### Locating the pressure at which HfTiS4 (P-4m2) attains a target band gap

Calculations with PBE (Quantum ESPRESSO) are used to find the pressure that brings the band gap of HfTiS4 (P-4m2) to 0.175 eV, within 0.005 eV. Calculations are available only at the following settings: 0, 4, 8 and 12 GPa.

The first setting, 0 GPa, yields 0.284 eV.

With the first result, obtained at the end of the range, exceeding the target, the remaining candidates all lie on one side. 4 GPa follows and yields 0.274 eV.

Proceeding in the same direction to 12 GPa gives 0.174 eV.

As this is within tolerance of the target value, no further runs are needed.